## Adjusting share of Cu replaced by Co to reach a chosen volume per atom in Cu (fcc)

Goal: a volume per atom of 11.299 Å³ (tolerance 0.060 Å³) for Cu (fcc), by adjusting the share of Cu replaced by Co. Method: PBE in VASP 6.6.1. Calculations can be carried out at 0, 25, 50, 75 and 100 % and at no other setting.

I began with a run at 100 %, which gave 10.875 Å³. I started at the end of the available range and got a value that was too low. That leaves only the settings on one side, and I continued with 50 %, which gave 11.486 Å³.

A straight line through the last two runs reaches the target at about 65 %. The nearest available setting is 75 %, which gave 11.184 Å³. I found no setting that gives 11.299 Å³ within the tolerance. The settings 50 % and 75 % are adjacent, and their results lie on either side of the target without reaching it. Of the two, 75 % comes closest with 11.184 Å³. Interpolating linearly, the target would be reached at about 65 %.